Which of 11 crystals of two elements has a density of 15.10 g/cm³, within 0.30 g/cm³? To find out, the density is calculated with PBEsol in VASP for one candidate at a time.

The known values of the mean atomic mass for all candidates are collected in the table below.

| candidate | mean atomic mass (u) |
|---|---|
| CrP (Pnma) | 41.5 |
| Au2Sn (I4/mcm) | 170.9 |
| GdAs (P6_3/mmc) | 116.1 |
| Ru2Ge3 (I4/mmm) | 84.0 |
| Fe3Ge (Fm-3m) | 60.0 |
| IrRu3 (P-3m1) | 123.9 |
| Si3Ge (P2_1/m) | 39.2 |
| WO3 (P2_1/c) | 58.0 |
| CdTe (P6_422) | 120.0 |
| CoGe (P-3m1) | 65.8 |
| Ni3Sb (P6_3/mmc) | 74.5 |

To guide the choice, we rely on earlier results for crystals of two elements: in these, a higher mean atomic mass is mostly found together with a higher density.

The first candidate is Ru2Ge3. Its density is 9.75 g/cm³. We are below the target, so a crystal with a higher mean atomic mass comes next. For IrRu3, with 123.9 u, the value is 15.22 g/cm³. Since the result falls within the tolerance, the search ends with this crystal.